Among crystals of four elements, a crystal with the right effective electron mass

Among 12 crystals of four elements, the search looks for one whose effective electron mass comes to 1.391 mₑ, give or take 0.060 mₑ, calculating candidates one by one with PBEsol in VASP. Previous calculations supply the starting point here, namely the band gap of each candidate:

```
candidate    structure  band gap (eV)
ZrHfTiO6          P3m1            1.9
Li4MgZn3As4      P-43m            0.8
V2AgHO6             R3            1.0
NaLiAl2Se4      C222_1            2.5
LiLaTe2O8          I-4            2.1
SrCaNF             R3m            1.8
Al3Ga2As4N       I-4m2            0.4
TaInSi2O8        I-4m2            3.6
ZnCdC2N4          R-3m            2.1
TaNbGa2O8        I-42d            2.1
Mg3ZnSO3          Amm2            1.1
NaLiBi2Te4       I-4m2            0.3
```

Earlier results for crystals of four elements offer a useful guide: among them, a larger band gap mostly goes with a larger effective electron mass. That pattern shapes the choice of which candidate to try.

1. The search starts with Mg3ZnSO3, which gives 0.266 mₑ.
2. Being too low, the result points towards a larger band gap, so NaLiAl2Se4 is tried next. Its band gap is 2.5 eV, and it yields 0.251 mₑ.
3. Against expectation, NaLiAl2Se4 takes the value away from the target. The band gap alone cannot decide the matter, and the search goes on. Being too low, the result points towards a larger band gap, so TaInSi2O8 is tried next. Its band gap is 3.6 eV, and it yields 1.374 mₑ.

This result is close enough to the target of 1.391 mₑ, which makes this crystal the one sought.